## Pt3SeS5 (single layer): adjusting biaxial strain in its plane to reach a chosen minimum direct gap

Task for Pt3SeS5 (single layer): tune the biaxial strain in its plane until the minimum direct gap hits 1.799 eV, within 0.009 eV. All runs use PBEsol in Quantum ESPRESSO 7.5. We can run the calculations only at 0, +0.75, +1.5 and +2.25 %.

First run at 0 %: 1.847 eV. The value from the first run, at an end of the range, is too high. The search therefore continues on the remaining side with +1.5 %, and the result is 1.746 eV. The linear estimate from the last two runs points to +0.71 %. We run at +0.75 %, the closest setting we have, and get 1.801 eV. This is within the tolerance, so the search stops here.

Here are the runs from this entry, in the order they ran.

| strain (%) | minimum direct gap (eV) |
|---|---|
| 0 | 1.847 |
| 1.5 | 1.746 |
| 0.75 | 1.801 |